## Setting the density of AlBiO3 (cubic perovskite) through the pressure

This section determines, by calculation with PBE in the unnamed plane-wave code, the pressure that gives AlBiO3 (cubic perovskite) a density of 8.759 g/cm³ to within 0.020 g/cm³. At settings other than 0, 2.5, 5 and 10 GPa, no runs could be done.

The first run, at 0 GPa, gives 8.635 g/cm³. The current result is too low, and pressure raises the density. This fixes the side on which the next setting is chosen. At 2.5 GPa the calculation gives 8.748 g/cm³. The result therefore agrees with the target of 8.759 g/cm³ within the tolerance, and no further run is needed.